**Locating a wanted lattice parameter b among crystals of space group P2/m that contain boron**

Among 10 crystals of space group P2/m that contain boron, one with a lattice parameter b of 2.8447 Å within 0.0200 Å is the goal. We compute the lattice parameter b candidate by candidate with PET-OMat-S in UPET 0.3.1.

We already know the mean atomic mass of every candidate and list it below.

```
candidate  mean atomic mass (u)
MnCrB8                       19
VMnB8                        19
MnWB8                        33
Li3CuB4C4                    15
TiTa2VB4                     63
YScB2N4                      26
CrNiB8                       20
CrRuB8                       24
Sc2InBN4                     34
CrFeB8                       19
```

Earlier results for crystals of space group P2/m that contain boron show that those with a higher mean atomic mass mostly have a larger lattice parameter b, and this guides the choice of the next candidate. The search starts with CrNiB8, whose lattice parameter b comes out at 2.9123 Å. Too high, so we pick a crystal with a lower mean atomic mass. The choice is MnCrB8, at 19 u, which gives 2.8427 Å. This crystal fits the target of 2.8447 Å, and the search concludes after two runs in total.